The aim is to find, among 13 crystals of three elements, one with an elastic constant C11 of 74.5 GPa, within 10.0 GPa. Candidates are calculated one by one with PBE in SIESTA.

Previously calculated mean nearest-neighbour distance for each candidate:

```
candidate         structure  mean nearest-neighbour distance (Å)
LiMgSn         half-Heusler                                 2.81
YIn2N3                P-3m1                                 2.40
Rb2MoO4              spinel                                 2.12
LaAlO3     cubic perovskite                                 2.07
ZrVCl6                Fm-3m                                 2.45
LiWO3                  R-3c                                 1.99
Mg3GaAs               Pm-3m                                 2.73
TiSiC2                 P3m1                                 1.95
YInN2                  R-3m                                 2.41
GaAlP2                 P3m1                                 2.39
NaLuO2             I4_1/amd                                 2.26
Ni2CuSn               P-6m2                                 2.44
Al3AsP2                P3m1                                 2.41
```

Trend from earlier results, limited to crystals of three elements: larger mean nearest-neighbour distance, mostly lower elastic constant C11. Candidates are picked accordingly.

First calculated: GaAlP2, at 144.1 GPa. The value is above the target, so Ni2CuSn comes next. Its mean nearest-neighbour distance, 2.44 Å, is larger, and its result is 110.3 GPa. The result exceeds the target. Next is a crystal with a larger mean nearest-neighbour distance, ZrVCl6 (2.45 Å), which gives 109.9 GPa. To bring the value down, Mg3GaAs is taken next, with a larger mean nearest-neighbour distance of 2.73 Å. It gives 71.7 GPa. It matches the target of 74.5 GPa. Search complete after four runs.